At which biaxial strain in the plane normal to [001] does the band gap of Al2O3 (corundum) reach 5.50 eV, within 0.04 eV? We answer this with calculations using PBE in the unnamed code. Runs can be done at 0, +0.75, +1.5, +2.25 and +3 %, and at no other setting.

The first run, at 0 %, gives 5.85 eV. The result of the first run, made at the edge of the range of settings, was above the target. This leaves settings on one side only. Of these, +1.5 % is run next, with the result 5.41 eV. Between 0 % and +1.5 % the result passes the target. The run at +0.75 %, inside this range, gives 5.63 eV. The target of 5.50 eV lies between the results of +0.75 % and +1.5 %. These two settings are neighbours, so there is nothing left to try between them, and neither result is within the tolerance. The closer result belongs to +1.5 %, at 5.41 eV. By linear interpolation, the target would be reached at about +1.19 %.